# Searching among crystals of four elements for a given density of states near the Fermi level

The search concerns 10 crystals of four elements, and the goal is a density of states near the Fermi level of 1.032 states/eV per atom, within 0.020 states/eV per atom. With vdW-DF-cx in SIESTA, the candidates are calculated one at a time. The crystal structures had been relaxed beforehand with rev-vdW-DF2. For every candidate the mean atomic mass is known in advance. The values are given below.

| candidate | structure | mean atomic mass (u) |
|---|---|---|
| NiPtTeS | R3m | 103.4 |
| VMoTe2Se2 | P3m1 | 93.3 |
| TiMoTe3Se | P3m1 | 100.9 |
| AuBIN | P3m1 | 87.2 |
| MnPtTeS | R3m | 102.4 |
| WMoBi2Br2 | P-6m2 | 142.9 |
| VWTe3Se | P3m1 | 116.1 |
| Au2Rh2CS | P4mm | 107.3 |
| TaMoTe2Se2 | P-6m2 | 115.0 |
| AgAuB2C2 | P-3m1 | 58.4 |

Among crystals of four elements, a higher mean atomic mass has mostly gone together with a higher density of states near the Fermi level in earlier results, and the search makes use of this. For MnPtTeS, the first candidate, the calculation gives 0.430 states/eV per atom. This is too low, so a crystal with a higher mean atomic mass comes next: WMoBi2Br2, with 142.9 u. It gives 1.025 states/eV per atom. That matches the target of 1.032 states/eV per atom within the tolerance, so this is the crystal that was looked for.